The biaxial strain in its plane is sought at which the mean nearest-neighbour distance of Ge2Sn2Se5S3 (single layer) reaches 2.4875 Å, within 0.0020 Å. This is answered by calculations with PBEsol in GPAW 26.7.0. The runs are limited to -2.4, -1.2, 0, +1.2 and +2.4 %.

At 0 %, a first value of 2.5088 Å is obtained. -1.2 % is chosen next. The reason is that the current value is too high and stretching a crystal usually moves its atoms apart. The run at -1.2 % gives 2.4975 Å. By a linear estimate, about -2.3 % is needed. This is rounded to -2.4 %. There, 2.4866 Å is obtained. This is within the tolerance, and the search ends.